### Searching among crystals of three elements for a prescribed formation energy

To identify which of 9 crystals of three elements reaches a formation energy of −0.80 eV/atom within 0.04 eV/atom, the formation energy is calculated candidate by candidate with LDA as implemented in GPAW 26.7.0. The following table lists the candidates together with their volume per atom, taken from earlier calculations.

```
candidate         volume per atom (Å³)
PtIrGe2 (Pmn2_1)                  15.4
AlGa3P4 (P-43m)                   20.1
PbSnS2 (Pmm2)                     24.1
In4SbN3 (P-43m)                   18.7
Sc3Al4Ni (Im-3m)                  16.7
MgZnO2 (P-4m2)                    11.4
WSeS (P-3m1)                      18.3
ZrVSi2 (Pmn2_1)                   14.7
SiGe2Pb (P-4m2)                   25.2
```

Earlier results for crystals of three elements show that those with a larger volume per atom mostly have a higher formation energy. This trend was used to guide the choice of candidates.

1. The search is begun with AlGa3P4, giving −0.44 eV/atom.
2. The result lies above the target. Accordingly, WSeS, whose volume per atom of 18.3 Å³ is smaller, is calculated next and gives −0.82 eV/atom.

The target of −0.80 eV/atom is reached within the tolerance, and the search was completed after two runs with this crystal.